An in-plane stress of 0.74 GPa, within 0.20 GPa, is targeted for Ta (bcc) by varying the biaxial strain in the (001) plane. All runs were made in UPET 0.3.1 with PET-MAD-S 1.6. It should be kept in mind that calculations are possible at -1.5, -0.75, +0.75 and +1.5 % and at no other settings.

Starting at −0.75 %, the result is −0.79 GPa.

The value so far is too low. Since more stretching needs more tensile stress, the next run uses +1.5 %, which gives 1.72 GPa.

From a straight line through the two most recent results, the target should be met near +0.62 %. The run was made at +0.75 %, the nearest possible setting, giving 0.88 GPa.

That lies within the tolerance, and no further runs were needed.